This section searches 13 crystals of space group I-42d for one whose refractive index is 2.873, within 0.040. Each candidate is calculated separately with PBEsol in VASP 6.6.1. The band gap of each candidate, known from earlier calculations, is listed in the following table.

<table>
<tr><th>candidate</th><th>band gap (eV)</th></tr>
<tr><td>CuBS2</td><td>1.6</td></tr>
<tr><td>MgZnO2</td><td>1.9</td></tr>
<tr><td>MgSiN2</td><td>3.4</td></tr>
<tr><td>MgHfN2</td><td>2.4</td></tr>
<tr><td>Zn2SiO4</td><td>2.7</td></tr>
<tr><td>NaGaSe2</td><td>1.7</td></tr>
<tr><td>LiInTe2</td><td>1.5</td></tr>
<tr><td>InBN2</td><td>1.9</td></tr>
<tr><td>CaSiN2</td><td>4.0</td></tr>
<tr><td>TiCdN2</td><td>1.8</td></tr>
<tr><td>ZnBeS2</td><td>3.0</td></tr>
<tr><td>MgCdSe2</td><td>1.5</td></tr>
<tr><td>CaCN2</td><td>3.6</td></tr>
</table>

The choice was guided by a trend found in earlier results for crystals of space group I-42d: where the band gap is larger, the refractive index is mostly lower. Starting with CuBS2, the calculated value is 2.925. The value exceeds the target. The next candidate therefore has a larger band gap: TiCdN2, at 1.8 eV, which gives 2.845. TiCdN2 meets the target with 2.845, after two runs.